Calculations with r2SCAN in VASP were used to establish at which pressure the density of Sc2Ga2InN5 (R3m) comes to 6.446 g/cm³, with a tolerance of 0.020 g/cm³. The runs are restricted to the settings 0, 1.5, 3 and 6 GPa.

An initial calculation at 3 GPa resulted in 6.395 g/cm³. Because pressure raises the density, a result that is too low indicates on which side the next setting lies. 6 GPa was therefore run, giving 6.478 g/cm³. Between 3 GPa and 6 GPa, two adjacent settings, the target of 6.446 g/cm³ is crossed, but neither result is close enough to it. The nearest value is 6.478 g/cm³, for 6 GPa. By linear interpolation, the target would be reached at about 4.8 GPa.